At which pressure does the volume per atom of Zr2Al2O7 (C2/m) reach 11.2 Å³, within 0.1 Å³? We answer this with PBEsol calculations in VASP 6.6.1. Only the settings 0, 4, 8 and 12 GPa are available for runs.

At 0 GPa, the first calculation yields 12.3 Å³. It is known that pressure lowers the volume per atom. The value so far is too high, so the next run uses 8 GPa, with a result of 11.5 Å³.

A straight line through the last two points hits the target at about 11.0 GPa. At 12 GPa, the closest available, we obtain 11.2 Å³. The deviation from the target of 11.2 Å³ is within the tolerance, so no further runs are needed.